Target density of states near the Fermi level in crystals of space group P4/mmm that contain nitrogen: candidate search

8 crystals of space group P4/mmm that contain nitrogen are candidates. Goal: density of states near the Fermi level 0.396 states/eV per atom within 0.020 states/eV per atom. The density of states near the Fermi level of each is computed in turn with PBE in Quantum ESPRESSO 7.5. The calculations use structures relaxed earlier with PBEsol. For each candidate the mean atomic mass is known in advance:

```
candidate	mean atomic mass (u)
Ti2NbMoN4	43
HfTiN2	64
Ti2CN	30
SrCoNO2	39
Nb2CN	53
HfTiCN	63
Au4BN2Cl	108
Mn3NiN	48
```

For crystals of space group P4/mmm that contain nitrogen, earlier results indicate that densities of states near the Fermi level mostly fall as mean atomic masses rise. Candidates are chosen accordingly.

Mn3NiN is calculated first: 0.877 states/eV per atom.

A candidate with a higher mean atomic mass should bring the value down. The next one is Au4BN2Cl, whose mean atomic mass is 108 u, and it gives 0.186 states/eV per atom.

The value is too low. HfTiN2, with a lower mean atomic mass of 64 u, comes next and gives 0.409 states/eV per atom.

This crystal satisfies the search for 0.396 states/eV per atom. Total: three runs.